Searching among crystals of two elements for a given volume per atom

Which of 10 crystals of two elements has a volume per atom of 13.1 Å³, within 0.2 Å³? To find out, the volume per atom is calculated with PBE in VASP for one candidate at a time.

The table below lists the mean atomic mass of each candidate, which is already known.

\begin{tabular}{lr}
\hline
candidate & mean atomic mass (u) \\
\hline
Al2C3 (P-6m2) & 18.0 \\
Be6Ge (Pm-3m) & 18.1 \\
KRu4 (P6/mmm) & 88.7 \\
Ni2N (P4/mmm) & 43.8 \\
MgSe (I4/mmm) & 51.6 \\
GaP2 (P6/mmm) & 43.9 \\
BaH4 (I4/mmm) & 28.3 \\
InO2 (P-6m2) & 48.9 \\
LiV (CsCl type) & 28.9 \\
BP (R-3m) & 20.9 \\
\hline
\end{tabular}

Among crystals of two elements, a higher mean atomic mass has mostly gone together with a larger volume per atom in earlier results, and the search makes use of this.

The first candidate is MgSe, whose volume per atom comes out at 20.9 Å³. With the last value too high, Al2C3 is taken next, as its mean atomic mass (18.0 u) is lower. The calculation yields 12.7 Å³. A linear estimate from the two latest results places the target near a mean atomic mass of 19.6 u. Among the remaining candidates, BP (20.9 u) is closest, and its result is 12.7 Å³. Below the target as it is, this result calls for a crystal with a higher mean atomic mass. The choice falls on BaH4, with 28.3 u, which gives 13.1 Å³. With 13.1 Å³, BaH4 reaches the target of 13.1 Å³ within the tolerance. The search took four runs.